For ScGaSiGeO7 (P1), the minimum direct gap should reach 4.02 eV, give or take 0.01 eV. The setting varied is the biaxial strain in the (001) plane, and each run uses optB88-vdW in CP2K 2026.2. The structures used here come from an earlier relaxation with r2SCAN. Runs are available only at the following settings: -3, -2, -1 and 0 %.

At -3 %, the starting point, the result is 4.13 eV. Since the first value, taken at one end of the available settings, was too high, the remaining candidates all lie on a single side. Next comes -2 %, and it gives 4.11 eV. Going the same way a bit further, the run at 0 % gives 4.00 eV. The target sits between what -2 % and 0 % give, so the run at -1 % comes next and yields 4.06 eV. Between -1 % and 0 % there is no available setting, and neither of them comes within the tolerance of the target. The target, 4.02 eV, still lies between their two results. The closer of the pair is 0 %, at 4.00 eV, and a straight-line estimate places the target at about -0.3 %.

All runs from this section are collected below, in the order in which they were made.

```
strain (%)  minimum direct gap (eV)
-3                             4.13
-2                             4.11
0                              4.00
-1                             4.06
```